We look among 14 crystals that contain aluminium for a Debye temperature of 353 K within 20 K, calculating one candidate after another with PET-OMAD-S in UPET. From earlier calculations, the candidates have the following volumes per atom.

```
candidate           volume per atom (Å³)
Al5Ru (Pmmm)                      14.881
Al3Pd5 (Cmmm)                     14.136
Al4Bi2SbAs (P-42m)                28.761
ScAl2N3 (I-4m2)                   11.645
Al3As2P (P3m1)                    22.047
Sc3Al2GaN6 (Cm)                   12.421
Al5GaN6 (P4/mmm)                   8.487
Al2Ga5In3Sb10 (Pm)                30.369
Al3Ni (P-6m2)                     14.187
AlCuS2 (I-42d)                    18.047
Sc3Al3Ga2P8 (Cmm2)                22.204
Ta3AlC (Pm-3m)                    15.229
Al3Co2Rh (P-3m1)                  11.924
NbAlCu2 (Heusler)                 13.778
```

Guide: for crystals that contain aluminium, earlier results show a lower Debye temperature mostly where the volume per atom is larger.

1. ScAl2N3 comes first and yields 678 K.
2. The result is too high. Al3As2P, with the larger volume per atom of 22.047 Å³, follows and gives 399 K.
3. A linear estimate places the target near a volume per atom of 23.762 Å³. Of the remaining candidates, Sc3Al3Ga2P8 (22.204 Å³) is closest and yields 250 K.

The search closes without a find. Between 22.047 Å³ and 22.204 Å³, where the results and the guiding rule put the volume per atom of the wanted crystal, there is no untried candidate. Of all results, the one for Al3As2P came closest, at 399 K.